Candidates from 15 crystals that contain barium are calculated one by one with PET-OMat-S in UPET until one has a maximum zone-centre phonon frequency without LO shift of 568.12 cm⁻¹ within 20.00 cm⁻¹.

Previously calculated volumes per atom of the candidates are given in the table below.

\begin{tabular}{lr}
\hline
candidate & volume per atom (Å³) \\
\hline
BaSnO3 (cubic perovskite) & 14.70 \\
Ba2NbFeO6 (P4/mmm) & 13.98 \\
BaZrTe3 (P6\_3/mmc) & 35.10 \\
BaSrRu2O6 (Fm-3m) & 12.92 \\
BaCoSeO (Cmcm) & 21.73 \\
BaNi2GeSn (I4mm) & 22.15 \\
BaGa4Ag3 (P4/mmm) & 22.85 \\
Ba2CuWSe6 (I4/m) & 26.60 \\
Ba2NaLiBi2 (P-62m) & 36.30 \\
Ba2Ca2HgPd3O8 (P4/mmm) & 16.57 \\
Ba2CuTeSe6 (I4/m) & 29.35 \\
Ba3AgN (P6\_3/mmc) & 36.42 \\
BaNiS3 (P6\_3/mmc) & 21.95 \\
BaHfBiSb (R3m) & 33.53 \\
BaCaMn2O6 (P-6m2) & 13.37 \\
\hline
\end{tabular}

For crystals that contain barium, earlier results indicate that the maximum zone-centre phonon frequency without LO shift is mostly lower where the volume per atom is larger. This guides the choice.

The first candidate, Ba2NaLiBi2, gives 248.51 cm⁻¹.

A smaller volume per atom should raise the result, so BaNi2GeSn (22.15 Å³) is calculated next, giving 240.45 cm⁻¹.

Against the rule of thumb, BaNi2GeSn moved the result away from the target. The volume per atom is evidently not the only factor, and the search goes on. Being too low, the result calls for a smaller volume per atom. BaCaMn2O6, with 13.37 Å³, gives 658.91 cm⁻¹.

A straight line through the last two points gives a volume per atom of about 15.27 Å³. We take BaSnO3, whose volume per atom of 14.70 Å³ is nearest among those left, and obtain 566.74 cm⁻¹.

This crystal matches the target of 568.12 cm⁻¹ within tolerance and is the one sought, found after four runs.